Using PBE+D3(BJ) in CP2K, I look for the strain along [001] under uniaxial stress at which the minimum direct gap of Ga2AsP (P-4m2) equals 1.00 eV, within 0.01 eV. You can choose among -0.5, 0, +0.5 and +1 %, since these are the settings at which runs can be done.

My first run, at 0 %, gives 0.97 eV. The result falls short of the target, and a single run gives no direction. I therefore try +1 %, which yields 0.91 eV. A straight line through the last two runs reaches the target at about -0.50 %. The nearest setting available is -0.5 %, and it gives 1.00 eV. This meets the target of 1.00 eV within the tolerance, and the search stops.